We want the biaxial strain in the (001) plane at which the mean nearest-neighbour distance of Fe3PdN (Pm-3m) reaches 2.0792 Å, within 0.0005 Å, and we find it with MACE-MPA-0 calculations in MACE. We can only run calculations at -1.5, 0, +1.5 and +3 %, so those are the settings we have to work with.

Our first try is at 0 %, and it comes out at 2.0767 Å. Right now we are too low. Here the physics helps: stretching a crystal usually moves its atoms apart. That points us to +3 %, which gives 2.0804 Å. Fitting a straight line to the last two results, we land at roughly +2.0 %. The closest setting is +1.5 %, and there we get 2.0791 Å. That is within the tolerance, so we stop here after three runs.